## Selecting from films that contain carbon by electron affinity

Sought: a crystal among 11 films that contain carbon with an electron affinity of 2.985 eV, to within 0.090 eV. Calculations use LDA in VASP 6.6.1, one candidate after another. Each candidate's band gap is known from earlier calculations and appears in the following table.

```
candidate           crystal structure             film  band gap (eV)
SnC(11-20)                   wurtzite  7.1 Å, H-capped          2.635
SiGe2C(11-20)                     R3m            3.5 Å          0.647
Si3Ge3Sn2C2(11-20)                R3m            3.7 Å          0.212
CO2(100)                     P4_12_12            6.0 Å          4.588
Si3Ge2C(11-20)                   P3m1            3.6 Å          0.546
BaCO3(001)                       Pnma           13.3 Å          3.693
Si2Ge2SnC(100)                   Imm2            3.8 Å          0.821
Si2GeC(100)                    Pmn2_1            6.7 Å          0.325
HfSiC2(11-20)                    P3m1           10.0 Å          1.330
SiSn2C(11-20)                     R3m            3.8 Å          0.273
SiPbC2(11-20)                    P3m1            3.4 Å          0.592
```

For films that contain carbon, earlier results show that the electron affinity is mostly smaller when the band gap is larger, so the next candidate is chosen with that in mind.

First up is SiSn2C(11-20), with a result of 4.414 eV. That lies above the target. Choosing a larger band gap leads to HfSiC2(11-20), at 1.330 eV, which gives 2.740 eV. Linear estimate from the last two results: a band gap of about 1.175 eV. The closest remaining candidate is Si2Ge2SnC(100), at 0.821 eV, giving 4.336 eV. No untried candidate has a band gap between 0.821 eV and 1.330 eV, which is where the results so far and the search rule put the wanted crystal. The search therefore stops. Its closest result was 2.740 eV, for HfSiC2(11-20).